Setting the volume per atom of MnSbS2Br (C2/m) by adjusting the biaxial strain in the (001) plane

I search for the biaxial strain in the (001) plane at which the volume per atom of MnSbS2Br (C2/m) comes to 23.385 Å³, accepting a deviation of 0.050 Å³. Each run is an r2SCAN calculation in VASP. Runs are only possible at -3, -2, -1 and 0 %.

Starting at -3 %, I get 22.746 Å³. The result is too low. I know that stretching a crystal usually gives it more volume, so the next setting is -2 %. It gives 22.995 Å³.

From the last two points, a straight line gives roughly -0.4 %. The closest setting I can use is 0 %, and it gives 23.540 Å³. A straight line through the last two runs reaches the target at about -0.6 %. The nearest available setting is -1 %, which gives 23.268 Å³. The target of 23.385 Å³ lies between the results for -1 % and 0 %, which are neighbouring settings, but neither result is within the tolerance. The closest is -1 %, with 23.268 Å³. A straight line between the two results reaches the target at about -0.6 %.